# The band gap of crystals that contain indium: a targeted search

Among 13 crystals that contain indium, we seek one whose band gap equals 2.7 eV within 0.1 eV. The band gap is computed with PBE in SIESTA 5.4.2, for a single candidate per run. Before these calculations, all structures were relaxed with PBEsol.

The table below lists the mean atomic mass of each candidate, which is already known.

```json
[
  {"candidate": "AlInCdO4", "structure": "R3m", "mean atomic mass (u)": 45.46},
  {"candidate": "YAl2InN4", "structure": "R3m", "mean atomic mass (u)": 39.21},
  {"candidate": "ZnIn2S4", "structure": "spinel", "mean atomic mass (u)": 60.47},
  {"candidate": "GaIn2P3", "structure": "I-4m2", "mean atomic mass (u)": 65.38},
  {"candidate": "Al2GaInO6", "structure": "Cm", "mean atomic mass (u)": 33.45},
  {"candidate": "GaIn2Sb3", "structure": "P3m1", "mean atomic mass (u)": 110.77},
  {"candidate": "YInN2", "structure": "Cmmm", "mean atomic mass (u)": 57.94},
  {"candidate": "Y3Sc2InN6", "structure": "Pm", "mean atomic mass (u)": 46.29},
  {"candidate": "Cs2InAgBr3Cl3", "structure": "Cmmm", "mean atomic mass (u)": 83.46},
  {"candidate": "Al5InP6", "structure": "Cm", "mean atomic mass (u)": 36.30},
  {"candidate": "In3AsN2", "structure": "Imm2", "mean atomic mass (u)": 74.57},
  {"candidate": "Sc4InN5", "structure": "I4/m", "mean atomic mass (u)": 36.47},
  {"candidate": "Sc2AlInO6", "structure": "Cm", "mean atomic mass (u)": 32.77}
]
```

For crystals that contain indium, earlier results indicate that the band gap is mostly smaller when the mean atomic mass is higher. The next candidate is chosen with this in mind. We begin with Y3Sc2InN6. Result: 0.5 eV. We are below the target and go to a lower mean atomic mass: the calculation for Sc2AlInO6, with a mean atomic mass of 32.77 u, yields 2.9 eV. From a linear estimate through the two most recent results, the target should lie at a mean atomic mass of about 33.90 u. The next candidate is Al2GaInO6, with 33.45 u, and it gives 2.8 eV. The search is complete: this is the crystal we were after, found after three runs.